Selecting from crystals of space group C2/m that contain sulfur by transverse speed of sound

Among 11 crystals of space group C2/m that contain sulfur, we look for a transverse speed of sound of 2.13 km/s, allowing a tolerance of 0.04 km/s. The transverse speed of sound is computed with PET-OMAD-S in UPET, one candidate at a time. The mean atomic mass of each candidate is already known and is listed below.

<table>
<tr><th>candidate</th><th>mean atomic mass (u)</th></tr>
<tr><td>CdPb5S6</td><td>111.73</td></tr>
<tr><td>Sc6As2S</td><td>50.18</td></tr>
<tr><td>Pb5Se3S2</td><td>133.70</td></tr>
<tr><td>Pb2SeS</td><td>131.36</td></tr>
<tr><td>Sn4TeSe2S</td><td>99.06</td></tr>
<tr><td>NaTlSb2S4</td><td>74.89</td></tr>
<tr><td>Pb10SeS9</td><td>121.98</td></tr>
<tr><td>LaAg2PS4</td><td>64.23</td></tr>
<tr><td>CsK2La3S6</td><td>68.35</td></tr>
<tr><td>ZrHfTi2S8</td><td>51.83</td></tr>
<tr><td>Na3YIn2S6</td><td>48.32</td></tr>
</table>

In crystals of space group C2/m that contain sulfur, as earlier results show, those with a higher mean atomic mass mostly have a lower transverse speed of sound. The search is directed accordingly.

The search begins with Pb5Se3S2. Its transverse speed of sound is 1.70 km/s.

With the result below the target, we continue with CdPb5S6, whose mean atomic mass is lower at 111.73 u. It gives 1.77 km/s.

This is too low, so a crystal with a lower mean atomic mass comes next: Sn4TeSe2S, whose mean atomic mass is 99.06 u. It gives 1.94 km/s.

A linear estimate from the last two results places the target near a mean atomic mass of 84.90 u. The closest remaining candidate is NaTlSb2S4 (74.89 u), which yields 1.90 km/s.

The calculation for NaTlSb2S4 does not follow the rule of thumb, since the result moves away from the target. Other factors besides the mean atomic mass matter, so we continue. Since the result is too low, the next candidate should have a lower mean atomic mass. We choose LaAg2PS4, with 64.23 u, and obtain 2.10 km/s.

This value agrees with the target of 2.13 km/s within the tolerance, so this crystal is the one looked for.